Using PBE in VASP, I calculated the density for one candidate at a time, to find which of 14 crystals of space group I-42d reaches 4.45 g/cm³ within 0.10 g/cm³. Below is the mean atomic mass of every candidate, which did not need to be calculated:

\begin{tabular}{lr}
\hline
candidate & mean atomic mass (u) \\
\hline
Ga2PN & 46.11 \\
SiGe3 & 61.49 \\
PbO & 111.60 \\
ZnSb2C & 80.23 \\
CdZnS2 & 60.48 \\
Hg & 200.59 \\
Ga2SbN & 68.80 \\
ZnCdSe2 & 83.93 \\
In2SbAs & 106.58 \\
AlBP2 & 24.93 \\
CdSb2C & 91.99 \\
Ga2AsN & 57.09 \\
GaCuSe2 & 72.80 \\
Si3Ge & 39.22 \\
\hline
\end{tabular}

In earlier results for crystals of space group I-42d, the mean atomic masses and densities mostly rise together, a higher mean atomic mass going with a higher density. I used this when choosing among the candidates.

The first calculation, for PbO, gave 5.19 g/cm³. The result being too high, the next candidate was ZnCdSe2, which has a lower mean atomic mass (83.93 u). It gave 5.24 g/cm³. With ZnCdSe2 the result moved the wrong way, contrary to expectation from the mean atomic mass. Other factors evidently play a part, and I carried on with the search. As the value was too high, I moved to SiGe3, whose mean atomic mass of 61.49 u is lower. It gave 4.47 g/cm³. This is the crystal I was looking for, so the search ends here.